We are given 15 crystals that contain tungsten and wish to find one whose minimum direct gap lies within 0.030 eV of 1.442 eV. The minimum direct gap is computed for a single candidate at a time, with rVV10 in VASP. From earlier calculations, the volume per atom of each candidate is already known, as listed below.

```
candidate,volume per atom (Å³)
WO2 (P6_3/mmc),11.8
WTe2 (P6_3/mmc),26.8
W3MoSe8 (P-6m2),21.5
WMoSe4 (P-3m1),21.5
WTeSe (P-3m1),24.1
WMo3Te6Se2 (P3m1),25.4
W3MoO8 (P-6m2),11.8
W3MoSe2S6 (P3m1),19.3
WMoS4 (P-3m1),18.6
WMoTe3S (C2/m),24.6
W2Te3Se (P3m1),25.4
W2SeS3 (P3m1),19.3
WMoO6 (Amm2),12.8
WMoTe3S (P3m1),24.4
WMoTe4 (P-6m2),26.8
```

In earlier results for crystals that contain tungsten, those with a larger volume per atom have mostly had a smaller minimum direct gap, so we choose candidates with this in mind.

Take WMoTe3S (C2/m) first. Its calculated minimum direct gap is 0.953 eV. That is too low, so we turn to a crystal with a smaller volume per atom: WO2, whose volume per atom is 11.8 Å³. It gives 1.445 eV. That matches the target of 1.442 eV, so this crystal is the one sought.